Among 10 crystals that contain hydrogen, one with a refractive index at 589 nm with excitons of 1.867 within 0.010 is sought. The calculations use HSE06+BSE in VASP 6.6.1, one candidate at a time. Before these calculations, all structures were relaxed with HSE06+D3.

From earlier calculations, energy of the first bright exciton is already known for each candidate:

| candidate | structure | first bright exciton (eV) |
|---|---|---|
| SnH9C3Cl | P2_1/m | 4.5 |
| HgH6C2 | P2_1/c | 4.5 |
| GeH3F | P2_1/c | 5.4 |
| GeH9C3Cl | P2_1/m | 4.9 |
| H4CSN2 | Pnma | 3.7 |
| SiH3F | P2_1/c | 5.3 |
| H4CN2O | P-42_1m | 5.4 |
| H4CN2O | P2_1/c | 4.8 |
| PbH9C3Cl | P2_1/m | 4.1 |
| H4CSN2 | Pmc2_1 | 3.7 |

Guiding the choice is a rule from earlier results for crystals that contain hydrogen: as energy of the first bright exciton rises, refractive index at 589 nm with excitons mostly falls.

The first candidate is H4CN2O (P2_1/c), with a refractive index at 589 nm with excitons of 1.635. The value lies below the target. A candidate with a lower energy of the first bright exciton is needed. H4CSN2 (Pmc2_1), at 3.7 eV, gives 1.973. Next, PbH9C3Cl is chosen, since its energy of the first bright exciton of 4.1 eV lies nearest to the 4.0 eV given by a straight line through the last two results. It gives 1.862. Being within the tolerance, this crystal concludes the search.